At which biaxial strain in the (001) plane does the static permittivity of ZnAl2O4 (spinel) come to 9.3, within 0.1? This is answered with PBE in VASP. Values can be obtained at -3, -1.5, 0, +1.5 and +3 %, but not in between.

The search starts at +3 %. This gives 10.2. Too high a result at the end of the range leaves only one direction open. The first run gave such a result. The next run therefore uses +1.5 %. It yields 9.7. By a linear estimate from the last two runs, the target lies at about +0.3 %. The next run is at 0 %, the closest setting. It gives 9.3. This lies close enough to the target of 9.3. The search stops after three runs.